The aim is to find, among 8 crystals of space group R-3m that contain tellurium, one whose transverse speed of sound equals 1.640 km/s within 0.020 km/s. Candidates are calculated one at a time with r2SCAN, using VASP. The following table lists the volume per atom of the candidates, taken from earlier calculations.

\begin{tabular}{lr}
\hline
candidate & volume per atom (Å³) \\
\hline
AgInTe2 & 27.2 \\
InBiTe2 & 33.7 \\
Cs4TeS & 52.5 \\
InSbTe2 & 32.1 \\
Rh3Pb2Te2 & 22.1 \\
Sn2Te3Se & 32.4 \\
ScInTe2 & 30.9 \\
LaTlTe2 & 38.3 \\
\hline
\end{tabular}

Among crystals of space group R-3m that contain tellurium, a larger volume per atom mostly goes with a lower transverse speed of sound, according to earlier results. The search uses this trend.

Cs4TeS is calculated first and gives a transverse speed of sound of 1.075 km/s. The value is too low. We therefore turn to LaTlTe2, whose volume per atom is smaller at 38.3 Å³, and obtain 1.629 km/s. This matches the target of 1.640 km/s, so the search ends with this crystal.